Which of the films with (110) faces has the wanted electron affinity?

Our aim was to find a candidate among 16 films with (110) faces with an electron affinity within 0.10 eV of 4.29 eV. The calculations were done one crystal at a time in GPAW with PBEsol. For each candidate, the mean nearest-neighbour distance is known from previous calculations:

```
candidate,crystal structure,film,mean nearest-neighbour distance (Å)
SrSe(110),rock salt,15.4 Å,3.04
CdS(110),zinc blende,8.2 Å,2.46
LiAsSe2(110),C2/m,16.3 Å,2.47
NaI(110),rock salt,9.0 Å,3.09
SiS2(110),I-42d,11.4 Å,2.10
GaBi(110),zinc blende,4.5 Å,2.71
ZnO(110),zinc blende,8.0 Å,1.92
NaBr(110),rock salt,16.7 Å,2.91
PbCl2(110),fluorite,9.8 Å,2.77
GeSnTe2(110),P4/mmm,12.2 Å,2.84
TiC(110),zinc blende,11.6 Å,1.99
NaNO2(110),Imm2,14.8 Å,1.55
CsBr(110),CsCl type,12.0 Å,3.63
GaCuSe2(110),I-42d,3.9 Å,2.35
Si3Ge2C3(110),Fmm2,4.7 Å,1.89
Cs2InAgF6(110),Fm-3m,9.6 Å,2.30
```

For films with (110) faces, a larger mean nearest-neighbour distance usually goes along with a smaller electron affinity, based on earlier results. This helped us choose the next candidate.

1. We started with Si3Ge2C3(110), which gives 4.40 eV.
2. Since this is too high, the next candidate should have a larger mean nearest-neighbour distance. We chose ZnO(110) (1.92 Å) and got 4.78 eV.
3. This goes against the rule of thumb: ZnO(110) takes us further from the target. Clearly the mean nearest-neighbour distance does not decide everything, so we continued. We are above the target and go to a larger mean nearest-neighbour distance: the calculation for SiS2(110), with a mean nearest-neighbour distance of 2.10 Å, yields 4.34 eV.

That is close enough, so this is the one.